Determination of the pressure that sets the volume per atom of MgSiO3 (R-3)

To find the pressure giving MgSiO3 (R-3) a volume per atom of 9.13 Å³ (tolerance 0.02 Å³), a series of rigid-ion Morse calculations was run in LAMMPS. Runs are limited to 0, 3, 6, 9 and 12 GPa.

The search starts at 0 GPa, with a result of 9.26 Å³. Given that the present value is too high and that pressure lowers the volume per atom, the appropriate next setting is 3 GPa. It gives 9.12 Å³. The deviation from the target is within the tolerance, which ends the search. For exactly 9.13 Å³, interpolation between the runs gives a setting of about 2.79 GPa.